### Screening crystals that contain silver by formation energy

This search goes through 12 crystals that contain silver for a formation energy of -0.2498 eV/atom, within 0.0300 eV/atom. vdW-DF-C09 calculations in SIESTA 5.4.2 treat one candidate at a time.

For every candidate the mean atomic mass is known in advance:

| candidate | structure | mean atomic mass (u) |
|---|---|---|
| AgSbCl4 | P-1 | 61.9 |
| In2CuAg4Pd | Pmm2 | 103.9 |
| InAg7AuPb | Pm | 127.4 |
| ZnAg3 | P6_3/mmc | 97.2 |
| AgBiS2 | Amm2 | 95.2 |
| GaInAg7Au | Pm | 113.7 |
| GaAgO2 | R-3m | 52.4 |
| InCuAg2 | P4/mmm | 98.5 |
| TaAgP2 | R-3m | 87.7 |
| VAgP2 | R-3m | 55.2 |
| MgAg | CsCl type | 66.1 |
| NaAg3I4 | P-43m | 106.8 |

Earlier results for crystals that contain silver suggest that a higher mean atomic mass usually comes with a higher formation energy. The search uses this.

The first candidate is InCuAg2, with a formation energy of 0.0471 eV/atom.

The last result is too high. A lower mean atomic mass points to TaAgP2 (87.7 u), which gives -0.1677 eV/atom.

The result exceeds the target, so a crystal with a lower mean atomic mass follows. AgSbCl4, with 61.9 u, gives -0.7633 eV/atom.

Below the target. MgAg has a higher mean atomic mass, 66.1 u, and gives -0.2509 eV/atom.

The result lies within the tolerance, so this is the crystal being sought.